We seek the strain along [0001] under uniaxial stress at which Zn4Te3Se (R3m) attains a band gap of 0.662 eV, within 0.006 eV, using PBE calculations in VASP. Calculations are, however, available only at -1.5, -0.75, 0, +0.75 and +1.5 %, so the answer must be drawn from these settings alone.

At 0 %, the calculation yields 0.604 eV. As the value is below the target and the direction is not yet known, a second point is taken at -1.5 %, giving 0.662 eV. With the target met to within the tolerance, nothing further is required.